### Selecting from crystals that contain germanium by band gap

Among 10 crystals that contain germanium, a crystal with a band gap of 3.8 eV, within 0.1 eV, is sought. The candidates are calculated individually with LDA+U in SIESTA 5.4.2. All calculations start from geometries previously relaxed with PBEsol. Known values of mean atomic mass for the candidates are listed in the following table.

```
candidate              mean atomic mass (u)
MgGeO3 (C2/c)                         28.99
TiGeO4 (Cmmm)                         30.75
Li2TiGeO5 (P4/nmm)                    23.82
ZrGeO4 (P2/c)                         37.98
Mg4GeSnO8 (P2/m)                      29.75
HfGeO4 (Pmn2_1)                       52.52
HfSi2GeO8 (I-4m2)                     36.27
GeO2 (P3_221)                         34.88
Li4Ti2SiGeO10 (P-4m2)                 21.34
Si2GeO6 (C222)                        24.98
```

The selection is guided by a trend seen in earlier results for crystals that contain germanium: those with a higher mean atomic mass tend to have a smaller band gap.

The search starts with Mg4GeSnO8, and the result is 3.0 eV.

The last value being too low, Li2TiGeO5 follows, with a lower mean atomic mass of 23.82 u. It returns 3.8 eV.

Since the value is sufficiently close to the target of 3.8 eV, this is the crystal that was being looked for. The search required two runs.